**The pressure needed for a set density of K3Bi (Fm-3m)**

Goal: the pressure at which K3Bi (Fm-3m) has a density of 3.68 g/cm³, within 0.02 g/cm³. Calculations with r2SCAN in GPAW. The settings are limited to 0, 0.5, 1 and 1.5 GPa.

At 0 GPa the result is 3.45 g/cm³. So far the value is too low. It is known that pressure raises the density, so the next run uses 0.5 GPa and gives 3.57 g/cm³.

The last two points, joined by a straight line, give about 0.96 GPa. Closest available is 1 GPa, giving 3.67 g/cm³. This is within tolerance, and the search ends after three runs.

All runs above are tabulated here in order of execution.

```
pressure (GPa)  density (g/cm³)
0                          3.45
0.5                        3.57
1                          3.67
```